Tuning the mean nearest-neighbour distance of Al2Ga2InAs5 (Cm) by strain along [010] under uniaxial stress

The aim is to find the strain along [010] under uniaxial stress at which Al2Ga2InAs5 (Cm) has a mean nearest-neighbour distance of 2.5034 Å to within 0.0004 Å. Each run is a PBE calculation in GPAW 26.7.0. No settings other than -2, -1, 0, +1 and +2 % can be run.

At 0 %, the first calculation yields 2.5002 Å. The search moves to +1 %, because the value is too low and stretching a crystal usually moves its atoms apart. The result there is 2.5021 Å. A straight line through the two latest results crosses the target at roughly +1.7 %. With +2 % as the nearest available setting, the run gives 2.5032 Å. This is within the tolerance, so the search ends after three runs.